### Which biaxial strain in the (11-20) plane gives HfTiVN3 (P3m1) the desired volume per atom

The goal is a volume per atom of 9.997 Å³ for HfTiVN3 (P3m1), within 0.010 Å³. We vary the biaxial strain in the (11-20) plane and calculate with SevenNet-l3i5 in SevenNet. Calculations are available only at -0.8, 0, +0.8 and +1.6 %.

We start at 0 %. This gives 9.921 Å³.

So far the value is too low. The next setting is +0.8 %, chosen because stretching a crystal usually gives it more volume. It gives 9.993 Å³. The tolerance is met, and the search ends here.